### Searching point defects in crystals that contain nitrogen for a target defect formation energy

The question is which of 9 point defects in crystals that contain nitrogen has a defect formation energy of -1.5 eV, within 0.3 eV. I calculated candidates one at a time using PBEsol in Quantum ESPRESSO.

Earlier calculations already give the outward shift of the neighbours for all candidates. Here they are:

| candidate | crystal structure | defect | mean outward shift of neighbours (Å) |
|---|---|---|---|
| HfTiVN3 | P3m1 | Hf vacancy, cell of 23 atoms | 0.0 |
| Hf4CN3 | R-3m | N vacancy (site 1 of 2), cell of 31 atoms | 0.0 |
| MgSiN2 | I-42d | Mg-on-Si antisite, cell of 32 atoms | 0.3 |
| Ti4C3N | Pm-3m | C-on-N antisite, cell of 32 atoms | 0.0 |
| Hf3TiC2N2 | R3m | Hf vacancy (site 1 of 3), cell of 31 atoms | 0.1 |
| Zr2CN | P4/mmm | N vacancy, cell of 31 atoms | 0.1 |
| InTlN2 | P3m1 | In-on-Tl antisite (site 2 of 2), cell of 32 atoms | -0.1 |
| AlGa5N6 | Cm | Al-on-Ga antisite (site 1 of 5), cell of 36 atoms | 0.0 |
| GaAlN2 | P-4m2 | N vacancy, cell of 31 atoms | 0.0 |

For point defects in crystals that contain nitrogen, earlier results point to a pattern: a larger outward shift of the neighbours usually comes with a higher defect formation energy. That is what I went by here.

1. For the N vacancy in GaAlN2, the first one I calculated, the defect formation energy is 4.8 eV.
2. That is too high, so next is a crystal with a smaller outward shift of the neighbours: the In-on-Tl antisite in InTlN2, with -0.1 Å. It gives -1.7 eV.

This crystal is the match, and the search is finished after two runs.